# Films with (100) faces screened for a target electron affinity

Calculations with PBEsol (SIESTA) were run on one candidate after the other to find which of 14 films with (100) faces has an electron affinity of 3.96 eV, with a tolerance of 0.20 eV.

Listed below is the band gap for each candidate, as known from earlier calculations.

| candidate | crystal structure | film | band gap (eV) |
|---|---|---|---|
| KIO3(100) | P2_1/m | 8.3 Å | 3.197 |
| HfO2(100) | I4_1/amd | 6.0 Å | 3.869 |
| GeSnO4(100) | – | 10 Å, O at the surface | 0.438 |
| SiGeO4(100) | P-42_1m | 4.3 Å | 3.136 |
| MgGeN2(100) | Pna2_1 | 11.0 Å | 1.390 |
| ZrO2(100) | P4_2/mnm | 9.8 Å | 3.838 |
| MgF2(100) | rutile | 11.6 Å | 6.239 |
| TiSiO4(100) | Cmmm | 9.4 Å | 0.694 |
| Zr2Hf3O10(100) | – | 9 Å, Zr at the surface | 2.973 |
| Si3Ge2C(100) | Imm2 | 3.6 Å | 0.786 |
| YTaO4(100) | P2_1 | 15.3 Å | 2.801 |
| BaSrZr2O6(100) | I-42m | 5.8 Å | 4.173 |
| TiO2(100) | P4_2/mnm | 11.5 Å | 2.035 |
| LaNbSi2O8(100) | I-4m2 | 6.9 Å | 2.534 |

Earlier results for films with (100) faces show that those with a larger band gap mostly have a smaller electron affinity. This trend guided the choice of candidates.

The first candidate is ZrO2(100), with a calculated electron affinity of 3.60 eV. Since the value falls short, a candidate with a smaller band gap comes next. That is KIO3(100) (3.197 eV), which gives 2.91 eV. Contrary to the rule of thumb, the value for KIO3(100) lies further from the target, which indicates that the band gap alone does not decide the outcome. Since the value is below the target, the next choice is LaNbSi2O8(100), whose band gap is smaller at 2.534 eV. The result is 4.63 eV. Next, YTaO4(100) is chosen, since its band gap of 2.801 eV lies nearest to 2.792 eV, where a straight line through the last two results meets the target. It gives 3.90 eV. Because this result lies within the tolerance, this crystal is the one sought, identified after four runs.